Finding a set effective electron mass among crystals that contain cadmium

The question is which of 11 crystals that contain cadmium reaches an effective electron mass of 1.256 mₑ, within 0.009 mₑ. Each candidate is calculated in turn, with r2SCAN in VASP. Earlier calculations give the minimum direct gap of each candidate. The table lists them.

| candidate | structure | minimum direct gap (eV) |
|---|---|---|
| MgCd2Se2S | P3m1 | 1.349 |
| GaCd2AgS4 | Pmn2_1 | 1.563 |
| Cd6TeSe3S2 | P3m1 | 0.340 |
| Sc2CdS4 | I-4 | 3.083 |
| ZnCd5SeS5 | P2 | 1.531 |
| ZnBe5Cd3Hg3S12 | P31m | 1.204 |
| In4CdP4S | R3m | 0.918 |
| RbCdP | P4/nmm | 1.003 |
| AlCdSbSe | R3m | 0.883 |
| CdAl2O4 | spinel | 3.409 |
| Mg3Zn2Cd3S8 | Pm | 2.427 |

Guide for the search: in earlier results for crystals that contain cadmium, the effective electron mass is mostly larger where the minimum direct gap is larger.

Cd6TeSe3S2 is calculated first. The effective electron mass is 0.101 mₑ.

Too low. So the next candidate has a larger minimum direct gap. This is Sc2CdS4, at 3.083 eV. Result: 1.255 mₑ.

It meets the target of 1.256 mₑ within the tolerance. The search stops after two runs.